Runs with PBEsol in VASP are used to pin down the biaxial strain in the (001) plane at which the in-plane stress of HfN (zinc blende) equals −7.367 GPa, to within 0.700 GPa. Runs can only be done at -2.4, -1.2, +1.2 and +2.4 %. Nothing in between is available.

A first calculation at +2.4 % comes out at 7.076 GPa. Current result too high. Physically, more stretching needs more tensile stress. That points towards −1.2 %, which returns −3.760 GPa. By a linear estimate the target sits at about −2.4 %, so the next run is at the nearest available setting, −2.4 %. Result: −7.713 GPa. That is near enough to −7.367 GPa. Search finished after three runs.